# Screening crystals with the cubic perovskite structure that contain oxygen by shear modulus

We look for a crystal among 10 crystals with the cubic perovskite structure that contain oxygen with a shear modulus of 83.67 GPa, to within 0.80 GPa. Each candidate is calculated separately, using PBE in Quantum ESPRESSO 7.5. We start from the formation energy of the candidates, taken from earlier calculations and collected in the table below.

| candidate | formation energy (eV/atom) |
|---|---|
| BaTaO3 | -2.8555 |
| CaTaO3 | -2.7551 |
| BaRuO3 | -1.7308 |
| YAlO3 | -3.1677 |
| BaZrO3 | -3.2891 |
| SrZrO3 | -3.2132 |
| SrNbO3 | -2.8355 |
| GeSnO3 | -0.9241 |
| SrTaO3 | -2.8510 |
| MgTiO3 | -2.5016 |

For crystals with the cubic perovskite structure that contain oxygen, earlier results suggest that the shear modulus is mostly lower when the formation energy is higher. The choice of candidates follows this trend.

The first candidate is SrZrO3, and its shear modulus comes out as 89.57 GPa. The result is above the target. We move to a crystal with a higher formation energy, BaTaO3 at -2.8555 eV/atom, and obtain 93.35 GPa. The result for BaTaO3 does not follow the rule of thumb and moves away from the target. We keep in mind that the formation energy is not the only factor and go on. Since the value is too high, we pick MgTiO3, whose formation energy is higher at -2.5016 eV/atom. The calculation gives 87.32 GPa. The target lies below this result, so the search continues with BaRuO3, which has a higher formation energy of -1.7308 eV/atom. It yields 83.63 GPa. Its result is within the tolerance, so the search stops here with this crystal as the answer.